Among 10 crystals of three elements, the search is for a crystal with a minimum direct gap of 3.57 eV, within 0.20 eV, and the candidates are taken one by one and calculated with PBEsol+D3(BJ) using PySCF 2.15.1. The calculations start from crystal structures that had already been relaxed with PBEsol. For all candidates the mean atomic mass is known in advance, as the following table shows.

```
candidate         structure  mean atomic mass (u)
MgZnO2                P-6m2                    30
ZnSiO3                  R32                    28
BaNaF3     cubic perovskite                    43
Al3In2P5                R3m                    47
AlGa2Sb3               P3m1                    89
Si3SnC4                P3m1                    31
InAgS2                I-42d                    72
Sr3SO2                P-3m1                    54
BaLiF3     cubic perovskite                    40
CaZn2P2               P-3m1                    47
```

For crystals of three elements, earlier results indicate that a higher mean atomic mass mostly comes with a smaller minimum direct gap. This relation is used to direct the search.

The first crystal calculated is CaZn2P2, which gives 1.01 eV.

The result lies below the target, so the next candidate should have a lower mean atomic mass. This is ZnSiO3, whose mean atomic mass is 28 u, and it yields 3.55 eV.

It follows that this is the crystal being looked for, found after two runs.